The question is which pressure brings the lattice parameter a of ZrHfSnSe6 (P3m1) to 4.7102 Å, within 0.0020 Å. It is answered by PBEsol calculations carried out with VASP. Runs are available at 0, 0.5, 1 and 1.5 GPa and at no intermediate or further settings.

At 0 GPa, the first calculation gives 4.6848 Å.

The first run used a setting at one end of the available range, and the result was too low. Only settings on one side are therefore left, and 1 GPa was run next. It gave 4.7104 Å. This meets the target within the tolerance. The search stops here, with two runs made in total.